We now ask which of 12 crystals of space group I4mm has a shear modulus of 35.1 GPa, within 6.0 GPa, calculating the shear modulus for one candidate at a time with PET-OMAD-S in UPET.

Each candidate's mean nearest-neighbour distance is already available from earlier calculations, and the table below sets these values out.

| candidate | mean nearest-neighbour distance (Å) |
|---|---|
| Sr4H4BrCl3 | 2.6603 |
| TiAlCu | 2.5887 |
| ZrHfTiN3 | 2.1726 |
| ZrTi3Ge2 | 2.6738 |
| K4Mg4SbP3 | 2.9091 |
| VW3Si7Ge | 2.5614 |
| Zr2NbCN2 | 2.2262 |
| Zr4Ag4Si3Ge5 | 2.7024 |
| Ti2VCN2 | 2.0515 |
| TiTaWC3 | 2.1234 |
| Hf2NbCN2 | 2.2153 |
| Ti2NbCN2 | 2.0980 |

Our choice is guided by earlier results for crystals of space group I4mm, in which a larger mean nearest-neighbour distance mostly went along with a lower shear modulus.

The search opens with Ti2VCN2, whose calculated shear modulus is 166.3 GPa. This is too high, so a crystal with a larger mean nearest-neighbour distance is chosen next: Sr4H4BrCl3, with a mean nearest-neighbour distance of 2.6603 Å. It gives 24.3 GPa. A straight line through the last two results puts the target at a mean nearest-neighbour distance of about 2.6140 Å. Of the crystals left, TiAlCu comes nearest, with 2.5887 Å, and it gives 58.8 GPa. At this point the search can go no further. The rule we have followed, together with what the calculations have shown, puts the mean nearest-neighbour distance of the wanted crystal somewhere between 2.5887 Å and 2.6603 Å, yet none of the remaining candidates lies there. Of everything computed in the three runs, the value for Sr4H4BrCl3 came closest, at 24.3 GPa.